Search among crystals with the rock-salt structure that contain tellurium for a given density of states near the Fermi level

Sought: a crystal, out of 10 crystals with the rock-salt structure that contain tellurium, whose density of states near the Fermi level is within 0.02 states/eV per atom of 0.84 states/eV per atom. Method: r2SCAN. Program: the unnamed code. One candidate per run.

For each candidate, the volume per atom from earlier calculations is as follows.

| candidate | volume per atom (Å³) |
|---|---|
| InTe | 30.202 |
| LaTe | 34.240 |
| BeTe | 19.350 |
| NdTe | 33.276 |
| GaTe | 25.157 |
| ThTe | 31.562 |
| YbTe | 30.881 |
| YTe | 29.298 |
| HgTe | 28.235 |
| CdTe | 28.105 |

Among crystals with the rock-salt structure that contain tellurium, a larger volume per atom mostly goes with a higher density of states near the Fermi level, according to earlier results. The choice of the next candidate follows this trend. The search begins with YTe, for which the calculated density of states near the Fermi level is 0.57 states/eV per atom. Below target, so the next choice is ThTe, with a larger volume per atom of 31.562 Å³. It yields 0.84 states/eV per atom. With a deviation from 0.84 states/eV per atom inside the tolerance, this crystal is the one sought.